The question is at which pressure the minimum direct gap of ScAl2BiO6 (I-42m) reaches 2.72 eV, within 0.01 eV. Calculations with LDA in GPAW 26.7.0 answer it. Runs are available only at the following settings: 0, 2.5, 5, 7.5 and 10 GPa.

The first run, at 0 GPa, gives 2.67 eV.

The first setting tried was the outermost one available. The value it produced was too low. Only one direction is left open. The next run uses 5 GPa and returns 2.72 eV.

This lies within the tolerance, and the search ends.